Which of 9 crystals that contain indium has an elastic constant C11 of 296 GPa, within 6 GPa? The elastic constant C11 is calculated with PBEsol in VASP 6.6.1 for one candidate at a time. The table below lists the mean nearest-neighbour distance of every candidate, taken from earlier calculations.

```
candidate	structure	mean nearest-neighbour distance (Å)
In2BAs2P	I-4m2	2.36
NaInTe2	I4/mcm	2.99
GaIn3As4	P-4m2	2.58
TmInAu2	Heusler	2.98
Lu2GaInO6	R3	2.06
AlIn2SbP2	P-3m1	2.70
Ga3In2P5	R3m	2.40
AgInTe2	I-42d	2.76
Y3InP4	Pm-3m	2.80
```

Among crystals that contain indium, a larger mean nearest-neighbour distance mostly goes with a smaller value of elastic constant C11, according to earlier results. The search makes use of this. First, NaInTe2 is calculated, giving an elastic constant C11 of 27 GPa. Because the result is too low, In2BAs2P is calculated next. Its mean nearest-neighbour distance of 2.36 Å is smaller, and it yields 114 GPa. To raise the value, the next candidate is Lu2GaInO6, with a smaller mean nearest-neighbour distance of 2.06 Å. Its result is 293 GPa. This is the crystal that was looked for, and the search ends.